# Finding the pressure that gives In3Ag3Sn2 (Pmm2) a target lattice parameter a

The task is to find the pressure that gives In3Ag3Sn2 (Pmm2) a lattice parameter a of 4.560 Å, to within 0.002 Å. The runs use PBE in VASP. Calculations are available only at the following settings: 0, 1, 2 and 4 GPa.

The first run, at 4 GPa, gives 4.541 Å. The value so far is too low. Since pressure usually shortens the lattice parameters, the next run moves to 2 GPa, which gives 4.560 Å. With this value inside the tolerance, no further runs are needed.